Target: a density of states near the Fermi level of 0.670 states/eV per atom, within 0.030 states/eV per atom. Candidates: 16 crystals that contain oxygen. Each is calculated in turn with PBEsol in Quantum ESPRESSO 7.5. The crystal structures come from an earlier relaxation with LDA.

The table lists the mean atomic mass of all candidates, known beforehand.

\begin{tabular}{lrr}
\hline
candidate & structure & mean atomic mass (u) \\
\hline
VO2 & P4\_2/mnm & 27.6 \\
TiIn2NiO6 & P-6m2 & 43.2 \\
Mg2CuO3 & P-3m1 & 26.7 \\
CuO & P4\_2/mnm & 39.8 \\
TiMnPb2O6 & P4/mmm & 61.3 \\
TiMn2AuO4 & Pmmm & 52.3 \\
MoO2 & P4\_2/mnm & 42.6 \\
FeCoC2O6 & R-3 & 23.5 \\
NbO2 & P4\_2/mnm & 41.6 \\
Sr2NbPbO6 & P4/mmm & 57.1 \\
Sr2NbWO6 & P4/m & 54.8 \\
La2TiVO6 & Fm-3m & 47.3 \\
HfTi2N2O & I4mm & 53.0 \\
TiWO4 & I-4m2 & 49.3 \\
TiIn2CoO6 & P-6m2 & 43.2 \\
SrNbO3 & P4/mbm & 45.7 \\
\hline
\end{tabular}

For crystals that contain oxygen, earlier results indicate that the density of states near the Fermi level is mostly lower where the mean atomic mass is higher. The search uses this to decide which candidate to try.

The first candidate is MoO2. Its density of states near the Fermi level is 0.297 states/eV per atom. That is too low. So the next candidate has a lower mean atomic mass: Mg2CuO3, with 26.7 u. It gives 0.659 states/eV per atom. This is the crystal searched for. The search ends.